# Setting the maximum zone-centre vibration frequency of YSc4N5 (Immm) by varying the share of Sc replaced by Al

The question is which share of Sc replaced by Al gives YSc4N5 (Immm) a maximum zone-centre vibration frequency of 735 cm⁻¹, with a tolerance of 8 cm⁻¹. SevenNet-l3i5+D3(BJ) calculations in SevenNet settle it. The available settings are 25, 50, 75 and 100 %. No other setting can be run.

A first run at 75 % yields 787 cm⁻¹. Too high, but the direction is not yet clear from a single run. A second run at 100 % gives 839 cm⁻¹. Drawing a straight line through the last two results puts the target near 50 %. The run at 50 %, the nearest setting, gives 733 cm⁻¹. This is within the tolerance. The search is complete after three runs.